What pressure gives Na2GeO3 (Cmc2_1) a volume per atom of 11.1 Å³, within 0.4 Å³? PET-MAD-S 1.6+D3(BJ) calculations in UPET provide the answer. Calculations are available only at 0, 5, 10 and 20 GPa.

Starting at 0 GPa, the value is 13.5 Å³. So far the result is too high, and pressure lowers the volume per atom. The search therefore continues with 10 GPa, giving 11.9 Å³. Continuing in the same direction, a run at 20 GPa gives 9.7 Å³. Between 10 GPa and 20 GPa no further setting exists, although the target of 11.1 Å³ falls between their results. Neither is close enough. 10 GPa comes closest, at 11.9 Å³, and a straight line through both results reaches the target at roughly 13.6 GPa.